At which biaxial strain in the (001) plane does SmRuSi (P4/nmm) reach a density of 7.733 g/cm³, within 0.010 g/cm³? Runs with PBEsol in VASP 6.6.1 answer this. The grid of settings is fixed at 0, +0.8, +1.6 and +2.4 %, so every run has to use one of these.

First run at +0.8 % gives 7.801 g/cm³. As stretching a crystal usually lowers its density, a value that is too high calls for a step toward +1.6 %. That run gives 7.729 g/cm³. The target is met within tolerance after two runs. No further runs.